Finding the biaxial strain in the (001) plane that gives Ge2TeS (Cm) a target volume per atom

This workflow looks for the biaxial strain in the (001) plane that brings the volume per atom of Ge2TeS (Cm) to 25.15 Å³, with a tolerance of 0.06 Å³. The calculations use r2SCAN in GPAW. Runs are available only at the following settings: -2, -1, 0, +1 and +2 %.

A first run is made at 0 %. It gives 24.56 Å³. The next setting follows from the fact that stretching a crystal usually gives it more volume. Since the value so far is too low, the run is made at +2 %, and the result is 25.13 Å³. This value matches 25.15 Å³ within the tolerance, which ends the search.